# The surface energy of films that contain tin and selection of a candidate with the target value

For a set of 13 films that contain tin, a candidate with a surface energy of 1.79 J/m², within 0.05 J/m², was sought. The calculations were performed with SevenNet 0.13.0 and SevenNet-l3i5, one candidate at a time.

For each candidate, the mean nearest-neighbour distance obtained in earlier calculations is summarized in the table below.

```
candidate        crystal structure    film  mean nearest-neighbour distance (Å)
CuAuSn2(11-20)               P-3m1   4.2 Å                                2.624
SnSe(110)                rock salt   8.4 Å                                2.808
HfSnO4(010)                   Cmmm   3.4 Å                                2.057
Sn4PbSe5(110)               I4/mmm   6.0 Å                                2.747
CdSnAs2(110)                 I-42d   4.3 Å                                2.600
Ni3Sn4(110)                   C2/m  11.6 Å                                2.579
Rb2SnF6(11-20)               P-3m1   9.3 Å                                2.191
SnSb(001)                rock salt   9.1 Å                                3.020
GeSnO4(010)                   Cmmm  16.4 Å                                1.956
Ti3Sn2Sb2(001)                C2/m  16.1 Å                                2.803
Rh2Sn(010)                    Pnma   8.4 Å                                2.640
GeSnTeSe(11-20)                R3m   4.2 Å                                2.694
FeRu2Sn(110)               Heusler   4.3 Å                                2.596
```

Earlier results for films that contain tin show that those with a larger mean nearest-neighbour distance mostly have a lower surface energy. This trend was used to guide the choice of candidates.

Initially, Ni3Sn4(110) was calculated, and its surface energy was found to be 0.83 J/m². A crystal with a smaller mean nearest-neighbour distance was required, since the result was too low. For HfSnO4(010), with 2.057 Å, the calculation yielded 1.79 J/m². With this value, the crystal sought was found, and no further candidates were examined.